A target minimum direct gap among crystals that contain selenium

We have 8 crystals that contain selenium. We want one with a minimum direct gap of 0.9 eV, give or take 0.1 eV. Each candidate is calculated in turn with PBE+D3(BJ) in CP2K 2026.2. The geometries come from an earlier relaxation with PBEsol.

The table gives the known mean atomic mass of each candidate:

| candidate | structure | mean atomic mass (u) |
|---|---|---|
| Al2Ga2Bi2Se9 | Pbam | 88.1 |
| CsSeCN | Pnma | 59.5 |
| Mg2SeS | R-3m | 39.9 |
| ZnSe2 | Pa-3 | 74.4 |
| ZnCd7Se8 | P3m1 | 92.8 |
| Na2Li2SeO | R3m | 25.8 |
| Zn3HgSe4 | Pm | 89.1 |
| MgSe2O5 | C2/c | 32.8 |

Among crystals that contain selenium, a higher mean atomic mass mostly goes with a smaller minimum direct gap. Earlier results show this. It guides which candidate to try next.

We start with CsSeCN. The result is 3.8 eV. Too high. The next choice is ZnCd7Se8, whose mean atomic mass is higher, at 92.8 u. Its result is 0.7 eV. Drawing a straight line through the last two results gives about 90.7 u for the mean atomic mass. Of those left, Zn3HgSe4 (89.1 u) is nearest: 0.5 eV. Zn3HgSe4 did not behave as the rule of thumb predicts. Its result is further from the target. The mean atomic mass is only part of the picture. We are below the target. We pick a crystal with a lower mean atomic mass. That is ZnSe2, with 74.4 u, and it gives 0.8 eV. That crystal meets the target of 0.9 eV. The search ends after four runs.